Here we search for the pressure that brings the transverse speed of sound of Li2O (antifluorite) to 5.970 km/s, to within 0.020 km/s. Each trial is a calculation with PBEsol in Quantum ESPRESSO 7.5. Only 0, 2.5, 5 and 10 GPa are available as settings for the runs, and any answer must be chosen from among them.

A first run at 10 GPa gives us 6.180 km/s. Since the first run sat at the edge of the available settings and its value was too high, all remaining candidates lie on one side. Of these, 2.5 GPa comes next, and it gives 5.975 km/s. The result lies within the tolerance, which means the search is finished. Reaching 5.970 km/s took two runs.